The aim here is to find the biaxial strain in the (10-10) plane at which the mean nearest-neighbour distance of HgS (P6_3mc) comes to 2.5269 Å, within 0.0010 Å. Each step is a Stillinger-Weber calculation run in LAMMPS. Calculations are available only at -1.5, -1, -0.5 and 0 %, so the answer has to be one of these settings.

Starting at 0 %, we find 2.5365 Å.

At present the result is too high. We know that stretching a crystal usually moves its atoms apart, and this points towards −1 %. That setting gives 2.5236 Å.

The results at −1 % and 0 % bracket the target. A run at −0.5 %, between them, yields 2.5299 Å.

The target of 2.5269 Å lies between the results for −1 % and −0.5 %, which are neighbouring settings, but neither result is within the tolerance. The closer of the two is −0.5 %, at 2.5299 Å. A straight line between them would reach the target at about −0.74 %.

The complete sequence of runs is set out in the following table.

```
strain (%)  mean nearest-neighbour distance (Å)
0                                        2.5365
−1                                       2.5236
−0.5                                     2.5299
```